Using HSE06 in the unnamed code, runs on ScInSe2 (R3m) are made at several values of thickness of a film with (11-20) faces until the minimum direct gap comes to 1.75 eV, within 0.06 eV. The accessible settings are limited to 3.8, 5.7, 7.6 and 9.6 Å, and the answer is therefore confined to these values.

A first calculation was made at 7.6 Å. It gave 1.49 eV. The value falls short of the target, and one run alone does not indicate the direction. A second run at 5.7 Å gave 1.74 eV. This result falls within the accepted tolerance around the target of 1.75 eV. No further setting was tested.